### Setting share of Se replaced by S to obtain a target refractive index for TaCu3Se4 (P-43m)

At which share of Se replaced by S would the refractive index of TaCu3Se4 (P-43m) come to 2.586, within 0.010? This was determined by PBEsol calculations in VASP. The workflow allowed runs at 0, 25, 50, 75 and 100 % and at no other settings.

Starting at 50 %, the calculated value was 2.635.

The value was above the target. Since one run gave no direction, a second run followed at 75 %, giving 2.584. This value was accepted as within the tolerance, which ended the search.